Goal: find the biaxial strain in the plane normal to [001] at which the width of the top valence band of GaN (wurtzite) reaches 2.81 eV, within 0.02 eV. Calculations with PBE in the unnamed plane-wave code answer this. Possible settings: -3, -1.8, -1.2 and 0 % only.

A first calculation at 0 % yields 2.67 eV.

The first run used an extreme setting and gave a value that is too low, so only settings on one side remain. Next is −1.2 %, which gives 2.80 eV. Target reached within the tolerance after two runs, so no further runs are needed.